### Search among crystals that contain lead for a specified volume per atom

For 10 crystals that contain lead, the volume per atom is computed one by one with PBEsol using VASP 6.6.1, until a value of 21.35 Å³ within 0.40 Å³ is found. The following table gives the mean atomic mass, already known, for every candidate.

| candidate | structure | mean atomic mass (u) |
|---|---|---|
| Si8PbC | R3m | 44 |
| Cd5PbSe4S2 | Cm | 96 |
| Sr3Hf2PbO9 | P-3m1 | 65 |
| Sn2Pb2TeSeS2 | Pc | 115 |
| Ge3PbS4 | Cm | 69 |
| Si6PbC | P1 | 48 |
| Pb3SO2 | P-3m1 | 114 |
| SnPb3Te2Se2 | Pmmm | 144 |
| Na2Li4HgPb | P4/mmm | 60 |
| Mg10InPb | P-62m | 47 |

Earlier results for crystals that contain lead show that a higher mean atomic mass mostly goes with a larger volume per atom. This is used to guide the choice of candidates.

The first candidate is Si8PbC, and its volume per atom comes out as 19.48 Å³. Too low a value calls for a higher mean atomic mass, and Na2Li4HgPb, with 60 u, is calculated next, yielding 20.49 Å³. A straight line through the last two results puts the target at a mean atomic mass of about 74 u. Of the candidates left, Ge3PbS4 comes nearest, at 69 u. It gives 21.11 Å³. The crystal looked for is thus identified, its result matching the target of 21.35 Å³.